At which pressure does the c-axis phonon-limited resistivity at 300 K of Ti (hcp) come to 42.2 μΩ cm, within a tolerance of 0.4 μΩ cm? Calculations with PBEsol, carried out in the unnamed code, are used to answer this. Runs were possible at 0, 3, 6, 9 and 12 GPa only, and the discussion below is confined to these settings.

The search begins at 0 GPa, where the result is 50.7 μΩ cm. The value obtained at the extreme setting used first is too high. This leaves only the settings on one side to be examined, beginning with 6 GPa, for which the calculation gives 45.2 μΩ cm. The straight line defined by the last two results crosses the target at roughly 9.3 GPa. The run at 9 GPa, the nearest setting, gives 43.4 μΩ cm. Drawing a straight line through the two most recent results, the target would be met at approximately 11.0 GPa. The calculation is therefore made at 12 GPa, the nearest available setting, and gives 41.9 μΩ cm. With this result, the target of 42.2 μΩ cm is met within the tolerance, and the search concludes after four runs.